Sought: the strain along [001] under uniaxial stress that gives HfNb2MoC4 (C2/m) a volume per atom of 11.273 Å³ ± 0.008 Å³. Method: MS-PBEl. Program: VASP 6.6.1. Calculations are available only at -1.5, -0.75, 0, +0.75 and +1.5 %.

The search begins at 0 % with a result of 11.229 Å³. The result is too low. The next setting, +1.5 %, was taken on the side indicated by the fact that stretching a crystal usually gives it more volume. It gave 11.311 Å³.

By a linear estimate from the two latest runs, the target lies at about +0.80 %. The run is made at +0.75 %, the nearest possible setting, and gives 11.270 Å³. This meets the target within the tolerance. No further runs were made.